Crystals with the rock-salt structure screened for a target minimum direct gap

The task is to find, among 11 crystals with the rock-salt structure, one whose minimum direct gap equals 0.6 eV within 0.1 eV. Calculations with WC in FLEUR MaX-R8.1 are done one candidate at a time. The geometries were not relaxed with the same method. They had been relaxed with PBEsol in advance. Below, the candidates appear with their known mean atomic mass.

```
candidate  mean atomic mass (u)
LiBr                       43.4
NaBr                       51.4
KH                         20.1
CsBr                      106.4
BaSe                      108.2
RbBr                       82.7
AlN                        20.5
KBr                        59.5
LiCl                       21.2
CaSe                       59.5
PbTe                      167.4
```

Earlier results suggest a rule that holds for crystals with the rock-salt structure. Where the mean atomic mass is higher, the minimum direct gap is mostly smaller. We follow this rule in choosing candidates.

The first candidate is CsBr. Its minimum direct gap comes out as 4.4 eV. This is too high. The next candidate should have a higher mean atomic mass. We take PbTe, with a mean atomic mass of 167.4 u. It gives 0.6 eV. The result matches the target of 0.6 eV. This crystal is the one sought.